A search over crystals of four elements for a given mean nearest-neighbour distance

Calculations with CHGNet 0.3.0 in the chgnet package are used to identify which of 9 crystals of four elements has a mean nearest-neighbour distance of 2.8081 Å, to within 0.0200 Å. They are done one candidate at a time. The mean atomic mass is already known for each candidate and is listed below.

| candidate | mean atomic mass (u) |
|---|---|
| Al3Ga4As6P (R3m) | 60.0 |
| MgCd3Sn4O8 (P3m1) | 60.3 |
| SiGeN2O (Cm) | 28.9 |
| BaAg2SnS4 (I222) | 75.0 |
| NaSbTeS (Pmm2) | 76.1 |
| Ti4ZnPbN2 (P-6m2) | 61.5 |
| La2LuAlO6 (P4/mmm) | 57.6 |
| Al2GaSb2As (Imm2) | 73.7 |
| Li2NbBiO6 (R-3) | 41.2 |

In earlier results for crystals of four elements, the mean atomic mass and the mean nearest-neighbour distance mostly rise together: a higher mean atomic mass goes with a larger mean nearest-neighbour distance. This is used to select the next candidate.

1. The search opens with BaAg2SnS4. Its mean nearest-neighbour distance is 2.5555 Å.
2. Since the value lies below the target, NaSbTeS follows, with its higher mean atomic mass of 76.1 u. It yields 2.8220 Å.

This crystal is therefore the one that was sought, and the search ends here.